The aim is to find, among 13 crystals of three elements, one with a maximum zone-centre phonon frequency without LO shift of 145.53 cm⁻¹ to within 30.00 cm⁻¹. Each candidate was calculated in turn with PET-MAD-S 1.6+D3(BJ) in UPET 0.3.1. For each candidate, the mean nearest-neighbour distance from earlier calculations is as follows:

| candidate | mean nearest-neighbour distance (Å) |
|---|---|
| Y4As2Te3 (P-6m2) | 2.98 |
| AlB7P8 (Pmm2) | 1.87 |
| W4Te3Se5 (P3m1) | 2.58 |
| Ca2BrCl3 (P3m1) | 2.77 |
| V2CdO6 (Fm-3m) | 1.93 |
| AlCuTe2 (P3m1) | 2.56 |
| Ca4CBr4 (I4/mmm) | 2.78 |
| LiSbS2 (P-3m1) | 2.70 |
| Ga5SbAs4 (R3m) | 2.46 |
| PtSnS4 (C2/m) | 2.42 |
| Cd7Se2S5 (R3m) | 2.55 |
| W2TeSe3 (Imm2) | 2.56 |
| BiTeI (P6_3mc) | 3.12 |

Among earlier results for crystals of three elements, those with a larger mean nearest-neighbour distance mostly have a lower maximum zone-centre phonon frequency without LO shift, which guides the choice here.

For W4Te3Se5, the first candidate, the maximum zone-centre phonon frequency without LO shift is 305.15 cm⁻¹. The result is above the target, so we moved to Ca4CBr4, whose mean nearest-neighbour distance is larger at 2.78 Å. It gives 372.37 cm⁻¹. Ca4CBr4 does not follow the rule of thumb: its result lies further from the target, so the mean nearest-neighbour distance alone is not enough. We continued. We are above the target, which points to a larger mean nearest-neighbour distance. The next candidate is BiTeI, with a mean nearest-neighbour distance of 3.12 Å, and it gives 156.99 cm⁻¹. This crystal matches the target of 145.53 cm⁻¹, and the search stops.